Using PET-OMat-S as run in UPET, calculations are performed for ZrHf (WC type) at several values of the biaxial strain in the (0001) plane until its maximum zone-centre phonon frequency without LO shift lies within 0.80 cm⁻¹ of 122.16 cm⁻¹. For this question, the available settings are -3, -1.5, 0, +1.5 and +3 %. Runs at any setting in between cannot be made.

The search begins at 0 %, where the result is 117.26 cm⁻¹. With the value below the target and only one run available, it is not clear in which direction to proceed, so the setting is tried at -1.5 % as well. This gives 114.70 cm⁻¹. Drawing a straight line through the last two runs places the target near +2.9 %. The closest setting that can be used is +3 %, and there the result is 129.40 cm⁻¹.

The target lies between the results at 0 % and +3 %, so the next run is made at +1.5 %, between the two. It gives 122.40 cm⁻¹. This is close enough to the target to end the search, which took four runs in total. By interpolation between the calculated results, exactly 122.16 cm⁻¹ would correspond to a setting of about +1.43 %.